The task was to find the pressure that brought the volume per atom of LaFeAsO (P4/nmm) to 15.335 Å³, within 0.100 Å³. Calculations were done with r2SCAN in GPAW. Only the settings 0, 4, 8 and 16 GPa were accessible to the calculations.

We started at 0 GPa, which gave 17.267 Å³.

The value was too high. Since pressure lowers the volume per atom, the next run used 4 GPa, which gave 16.644 Å³.

From a straight line through the last two points, the target lay at about 12.4 GPa. The run at 16 GPa, the nearest setting, gave 15.285 Å³.

That result lay close enough to the target of 15.335 Å³, so no further runs were made.